For Ba2ZrTiO6 (P4/mmm), which strain along [001] under uniaxial stress gives a transverse strain of -0.29 %, within 0.04 %? Each run is a rigid-ion Morse calculation in LAMMPS 22 Jul 2025. Only the following settings are available: -1.6, -0.8, +0.8 and +1.6 %.

A first calculation at -0.8 % yields 0.21 %. Because a crystal that is stretched in one direction usually shrinks across it and the current value is too high, the next setting to try is +0.8 %. This yields -0.20 %. Right direction, too short a step. So +1.6 % is next. Result: -0.39 %. The target of -0.29 % sits between two neighbouring settings, +0.8 % and +1.6 %. Neither result is within the tolerance. The best available choice is +0.8 %, which gives -0.20 %. A linear estimate places the target at about +1.18 %.